At which pressure does the minimum direct gap of SnS2 (P6_3mc) reach 1.11 eV, within 0.01 eV? Runs with LDA in FLEUR MaX-R8.1 answer this. The structures used here had earlier been relaxed with r2SCAN+D3(BJ). The available settings are 0, 2, 4, 6 and 8 GPa. No other setting can be run.

The search begins at 0 GPa, with a result of 1.36 eV. The search began at the limit of the available settings, and the result there was too high. With only one direction left open, the next run took 2 GPa and returned 1.26 eV. The last step went the right way but not far enough, so 4 GPa comes next. It gives 1.20 eV. Right direction, too small a step. The next run, at 8 GPa, gives 1.11 eV. The target is met at 8 GPa, with 1.11 eV. That took four runs.